This example asks at which biaxial strain in the (100) plane the maximum zone-centre phonon frequency without LO shift of Th3Si2 (P4/mbm) equals 318.51 cm⁻¹, to within 1.00 cm⁻¹. We answer it by calculations in the unnamed plane-wave code with r2SCAN. Calculations are available only at the following settings: -2, -1, 0, +1 and +2 %.

The search begins at 0 %, where the result is 325.21 cm⁻¹. This is too high, and a single run does not show which way to go. So a second run is made at -1 %. It gives 332.25 cm⁻¹. If we draw a straight line through the last two results, it meets the target near +1.0 %. We run at +1 %, the closest setting available, and obtain 317.99 cm⁻¹. That is close enough to 318.51 cm⁻¹, and the search stops after three runs.